My target is a density of 7.3 g/cm³ for GeTe (R3m), with a tolerance of 0.1 g/cm³. I vary the pressure and calculate each setting with PBEsol in the unnamed code. I can only run calculations at the following settings: 0, 0.9, 2.1, 4.5, 9, 15, 22.5 and 30 GPa.

I started at 22.5 GPa, which gives 8.3 g/cm³. The value so far was too high. Since pressure raises the density, I moved to 9 GPa, on the side this points to, and obtained 7.3 g/cm³. This is within the tolerance, so I stopped the search after two runs.